Here is our question. Which of 11 crystals that contain magnesium has a maximum zone-centre phonon frequency without LO shift of 157.15 cm⁻¹, within 20.00 cm⁻¹? We calculate the maximum zone-centre phonon frequency without LO shift for one candidate at a time, using r2SCAN in VASP.

Here are the candidates with their mean atomic mass. These values are known in advance.

| candidate | structure | mean atomic mass (u) |
|---|---|---|
| MgSO4 | Cmcm | 20.06 |
| MgCdO2 | R3m | 42.18 |
| MgPb | Pmma | 115.75 |
| MgO | zinc blende | 20.15 |
| Mg2Ge | P4/nmm | 40.41 |
| MgCd | CsCl type | 68.36 |
| MgHgSe2 | P3m1 | 95.71 |
| MgCuSb | half-Heusler | 69.87 |
| LuMgNO | P4/mmm | 57.32 |
| MgScNO | P4/mmm | 24.82 |
| MgHgSe2 | R3m | 95.71 |

Here is a useful pattern from earlier results. Among crystals that contain magnesium, the maximum zone-centre phonon frequency without LO shift is mostly lower when the mean atomic mass is higher. This guides the search. The first candidate is MgCdO2. Its maximum zone-centre phonon frequency without LO shift comes out as 576.73 cm⁻¹. The result is above what we want. We turn to MgHgSe2 (P3m1), which has a higher mean atomic mass of 95.71 u. Its calculation gives 269.70 cm⁻¹. By a straight line through the last two points, the target lies near 115.33 u in mean atomic mass. MgPb (115.75 u) is nearest and gives 161.82 cm⁻¹. So this crystal matches the target of 157.15 cm⁻¹. We can stop the search now.